### Screening films with (11-20) faces that contain selenium for ionisation energy

To find which of 9 films with (11-20) faces that contain selenium has an ionisation energy of 5.90 eV within 0.06 eV, candidates are calculated singly with PBEsol in GPAW. The table lists the mean nearest-neighbour distance of each candidate from earlier calculations.

```
candidate        crystal structure   film  mean nearest-neighbour distance (Å)
CdPbSeS(11-20)                 R3m  8.1 Å                                2.649
AlInSe3(11-20)                 R3c  6.6 Å                                2.470
MgGeSe3(11-20)                 R3c  6.6 Å                                2.379
HgSe(11-20)               wurtzite  6.5 Å                                2.605
BaTiSe3(11-20)                P3m1  9.0 Å                                2.568
CdPbTeSe(11-20)               P3m1  6.9 Å                                2.703
PdTeSe(11-20)                 P3m1  3.9 Å                                2.516
MgHgSe2(11-20)                 R3m  4.3 Å                                2.530
AlCdAsSe(11-20)                R3m  4.1 Å                                2.436
```

For films with (11-20) faces that contain selenium, earlier results link the mean nearest-neighbour distance to the ionisation energy: where the mean nearest-neighbour distance is larger, the ionisation energy is mostly lower. The choice of candidates follows this.

First, BaTiSe3(11-20) is calculated: 3.96 eV. The target lies above this value, so MgGeSe3(11-20), at a smaller mean nearest-neighbour distance of 2.379 Å, is calculated next: 5.88 eV. This crystal satisfies the target, and no further candidates are needed.